**A wanted mean nearest-neighbour distance for ReSnSe4 (P-6m2) by adjusting the shear strain between [11-20] and [1-100]**

Calculations with rev-vdW-DF2 in VASP are used to find the shear strain between [11-20] and [1-100] at which the mean nearest-neighbour distance of ReSnSe4 (P-6m2) equals 2.6433 Å within 0.0004 Å. Runs are restricted to 0, +1.2, +2.4 and +3.6 %, and the search is confined to these settings.

A first run at 0 % yields 2.6490 Å.

The search began at the limit of the available settings, and the result there was too high. With only one direction left open, the next run took +2.4 % and returned 2.6434 Å.

This is within the tolerance. The search is complete after two runs.